**Which biaxial strain in the (001) plane gives NbC (rock salt) the maximum zone-centre phonon frequency without LO shift we want?**

For NbC (rock salt), which biaxial strain in the (001) plane gives a maximum zone-centre phonon frequency without LO shift of 545.5 cm⁻¹, within 2.0 cm⁻¹? I find out by running MEAM calculations in LAMMPS. I can only run the calculations at 0, +0.75, +1.5 and +2.25 %, so the answer must be picked from these settings.

I begin with 0 %, which yields 530.2 cm⁻¹. My first run already used a setting at one end of the range, and its value came out too low. That leaves only settings on one side, so I try +0.75 % next. It gives 545.1 cm⁻¹. The result lies within the tolerance, so I am done after two runs.